# Finding a wanted band gap among crystals that contain potassium

The task is to find, among 13 crystals that contain potassium, a crystal with a band gap of 2.34 eV, within 0.20 eV. Each candidate is calculated in turn with PBEsol in GPAW. Structural relaxation was done in a separate step with PBE, ahead of these calculations. The candidates and their mean atomic mass, which is known in advance, are as follows.

<table>
<tr><th>candidate</th><th>structure</th><th>mean atomic mass (u)</th></tr>
<tr><td>K2MoBr3Cl3</td><td>R3m</td><td>58</td></tr>
<tr><td>KAgPbN2</td><td>P-4m2</td><td>76</td></tr>
<tr><td>KZrAgS3</td><td>Cmcm</td><td>56</td></tr>
<tr><td>KBiO2</td><td>R-3m</td><td>70</td></tr>
<tr><td>KCl</td><td>rock salt</td><td>37</td></tr>
<tr><td>KTi2BiO6</td><td>Amm2</td><td>44</td></tr>
<tr><td>KNaP2O6</td><td>R3</td><td>22</td></tr>
<tr><td>KHf2BiO6</td><td>Amm2</td><td>70</td></tr>
<tr><td>KYTi2O6</td><td>Amm2</td><td>32</td></tr>
<tr><td>KNaPbPN</td><td>Pmm2</td><td>63</td></tr>
<tr><td>K5I2N</td><td>P4/mmm</td><td>58</td></tr>
<tr><td>K2ZrZnSe4</td><td>F-43m</td><td>69</td></tr>
<tr><td>KZr2BiO6</td><td>Amm2</td><td>53</td></tr>
</table>

Earlier results give us a hint for crystals that contain potassium. Those whose mean atomic mass is higher mostly have a band gap that is smaller, so we pick candidates with that in mind.

The search begins with K5I2N, which gives 0.00 eV. Since the result is below the target, we pick a crystal with a lower mean atomic mass, namely KYTi2O6 (32 u). It gives 2.28 eV. This crystal is the one we were looking for, and the search stops here.